At which biaxial strain in the (0001) plane does InTe (P6_3/mmc) have a maximum zone-centre phonon frequency without LO shift of 218.4 cm⁻¹, to within 0.8 cm⁻¹? Calculations with PET-MAD-S 1.6+D3(BJ) in UPET 0.3.1 are used to answer this. We can run the calculations at -3.6, -2.4, -1.2 and 0 %, and at no other settings.

Starting at 0 %, the calculation gives 208.1 cm⁻¹.

Too low at the extreme setting means the remaining settings are all on one side. The next run uses −1.2 % and returns 212.1 cm⁻¹.

Following a linear estimate from the last two results, the target lies near −3.1 %, so the next run is at −3.6 %. It gives 220.4 cm⁻¹.

Next, −2.4 % is chosen because it lies between −3.6 % and −1.2 %, whose results enclose the target. It gives 216.2 cm⁻¹.

At this point the search stops with no setting inside the tolerance. For the neighbours −3.6 % and −2.4 % the results enclose 218.4 cm⁻¹, and the nearer one is −3.6 %, with 220.4 cm⁻¹. Drawing a straight line between the two results gives about −3.0 % for the target.